**Which of the crystals of three elements had the wanted minimum direct gap**

The goal was to find, among 15 crystals of three elements, a crystal with a minimum direct gap of 2.53 eV, give or take 0.10 eV. Candidates were calculated one by one with r2SCAN+rVV10 in VASP.

For each candidate, the mean nearest-neighbour distance was known from previous calculations. These values are collected in the following table.

| candidate | mean nearest-neighbour distance (Å) |
|---|---|
| Sn3SeS5 (P3m1) | 2.59 |
| Cd3Te2Se (Imm2) | 2.71 |
| GaBN2 (Pmma) | 1.54 |
| CdSe4S (Pmn2_1) | 2.35 |
| WMo3O12 (Amm2) | 1.80 |
| Ca3GeO (Pm-3m) | 2.55 |
| SiGeSn2 (P-4m2) | 2.62 |
| ZnGe2H6 (P2_1/c) | 1.64 |
| PbTeO3 (P2_1/m) | 2.00 |
| Ga4TeSe3 (P3m1) | 2.47 |
| GaAlSb2 (P-4m2) | 2.66 |
| LiInO2 (R-3m) | 2.20 |
| SnPbO2 (P4mm) | 2.23 |
| In3AsP2 (P3m1) | 2.56 |
| Sn4TeSe3 (Pm) | 2.78 |

For crystals of three elements, earlier results suggested that a larger mean nearest-neighbour distance usually meant a smaller minimum direct gap, so the search followed that lead.

The search began with In3AsP2, which gave 0.65 eV. That was too low, so the next candidate had a smaller mean nearest-neighbour distance: WMo3O12, with 1.80 Å. It gave 1.25 eV. Too low, and the search moved to a smaller mean nearest-neighbour distance, choosing GaBN2 (1.54 Å), which gave 2.60 eV. The match was close enough to 2.53 eV, and the search among the crystals ended with this one.